**Matching a target volume per atom within a set of crystals of space group Pmm2**

Among 12 crystals of space group Pmm2, one with a volume per atom of 17.09 Å³, within 0.10 Å³, is to be found. Candidates are calculated one at a time with MACE-MPA-0 in MACE. For guidance, the already known mean atomic mass of every candidate is tabulated below.

```
candidate,mean atomic mass (u)
Li2Ag2BrCl3,52
Ta2SiGe,116
Ta3Nb3Ga2,120
CaHf2PbO6,70
ReMoO6,47
CaZr2PbO6,53
Ti3TaSi8,46
Ti2TaNbCu2Ru2,87
Sr2ScNbO6,41
LiInSn2O6,46
CaTi2PbO6,44
NbWSiC,79
```

Earlier results for crystals of space group Pmm2 show that those with a higher mean atomic mass mostly have a larger volume per atom. This was used to guide the choice. The search starts with CaZr2PbO6, for which a volume per atom of 15.05 Å³ is obtained. Since the last value falls short of the target, a candidate with a higher mean atomic mass is chosen. NbWSiC (79 u) gives 13.44 Å³. Against the rule of thumb, NbWSiC moved the result away from the target. Clearly the mean atomic mass is not the only factor, and the search goes on. To bring the result up, Ta3Nb3Ga2 is calculated next, with a higher mean atomic mass of 120 u. It gives 17.14 Å³. The crystal sought has been found.